Target: a band gap of 3.4 eV for SrTe (rock salt), within 0.1 eV, to be reached by adjusting the share of Te replaced by S. Runs use GLLB-SC in GPAW. Geometries come from an earlier relaxation with PBEsol. Runs are possible only at 0, 25, 50, 75 and 100 %.

A first calculation at 75 % yields 4.2 eV. The value is above the target. A single run says nothing about direction, so 100 % is tried as well and gives 4.9 eV. Following a straight line through the last two runs, about 46 % should hit the target. At 50 %, the nearest setting available, the result is 3.7 eV.

The last step went the right way but not far enough, so the next run is at 0 %, further on. It gives 3.3 eV. The search ends with this run, as the result lies within the tolerance. By interpolation between the runs, the setting for exactly 3.4 eV is about 12.5 %.

Full run list, in order:

```
share replaced (%),band gap (eV)
75,4.2
100,4.9
50,3.7
0,3.3
```